**Finding the share of Mo replaced by Ta that gives WMo3N4 (P-6m2) a chosen density**

For WMo3N4 (P-6m2), the task is to find the share of Mo replaced by Ta at which the density equals 15.257 g/cm³ to within 0.200 g/cm³. The runs below are rMS-RPBEl calculations done in VASP. The runs can only be made at the following settings: 0, 33.3, 66.7 and 100 %.

The search begins with a run at 33.3 %, which gives 12.316 g/cm³.

The result lies too low. One point alone does not show the trend, so we add a run at 100 %, which yields 15.271 g/cm³.

That is close enough to 15.257 g/cm³, and no further runs are needed.